Task: find the strain along [010] under uniaxial stress at which SnSeS (C2/m) has a minimum direct gap of 0.781 eV (tolerance 0.006 eV). Calculations are run with PBE+D3(BJ) in CP2K. Runs are possible only at the following settings: -1, -0.5, 0, +0.5 and +1 %.

Starting at -0.5 %, a value of 0.875 eV is found. Too high, but one run does not show which way to go. At -1 %, 0.889 eV is obtained. Since the last step was in the wrong direction, the next run is at 0 %: 0.850 eV. Right direction, too short a step. A run further on, at +1 %, gives 0.777 eV. The result lies within the tolerance of the target, so the search was ended after four runs. For exactly 0.781 eV, interpolation between runs gives about +0.945 %.